## A search over crystals of space group Fm-3m that contain fluorine for a chosen value of formation energy

To find a formation energy of -2.98 eV/atom, within 0.05 eV/atom, among 10 crystals of space group Fm-3m that contain fluorine, we calculate the formation energy of single candidates in turn, with r2SCAN in GPAW.

Below is the mean nearest-neighbour distance of each candidate, taken from earlier calculations.

```
candidate  mean nearest-neighbour distance (Å)
Na3TlF6                                  2.324
K2TeBrF6                                 2.387
ZrVF6                                    2.017
SbF3                                     2.434
ZrTaF6                                   2.058
TiVF6                                    1.912
Rb2GeF6                                  2.079
ZrNbF6                                   2.063
Na2NiF6                                  1.970
K2SnF6                                   2.189
```

For crystals of space group Fm-3m that contain fluorine, earlier results suggest that mean nearest-neighbour distance and formation energy mostly rise together. A candidate with a larger mean nearest-neighbour distance is therefore likely to have a higher formation energy, and we choose accordingly. The search opens with ZrTaF6. Its formation energy is -3.06 eV/atom. The result is below the target. We therefore try Rb2GeF6, with a larger mean nearest-neighbour distance of 2.079 Å, and obtain -3.00 eV/atom. That is close enough to the target of -2.98 eV/atom, so this crystal is our answer.